The task is to find the biaxial strain in the (001) plane at which Ag3PS4 (Pmn2_1) has a volume per atom of 21.76 Å³. A result within 0.04 Å³ counts. We use r2SCAN in VASP 6.6.1. The available settings are 0, +1.2, +2.4 and +3.6 %. No values in between can be computed here.

We start at 0 %. The result is 21.31 Å³.

So far the value is too low. Since stretching a crystal usually gives it more volume, the search moves to +2.4 %. That run gives 21.75 Å³.

This is within the tolerance, and the search ends. In total we made two runs.